Goal for Mg2HgTe2Se (I-4m2): find the biaxial strain in the (001) plane that gives a volume per atom of 33.01 Å³, to within 0.03 Å³. Runs are done in SIESTA at the PBE level. We can set up runs at 0, +1.2, +2.4 and +3.6 % and at no other setting.

Beginning with 0 %, the value comes out at 32.92 Å³.

Current value too low. As stretching a crystal usually gives it more volume, +1.2 % is the setting to try now. It gives 33.08 Å³. Result: no setting found. The target, 33.01 Å³, lies between what 0 % and +1.2 % give. These two are neighbours and both fall outside the tolerance. Of the two, +1.2 % is closer, at 33.08 Å³. A linear estimate places the target near +0.7 %.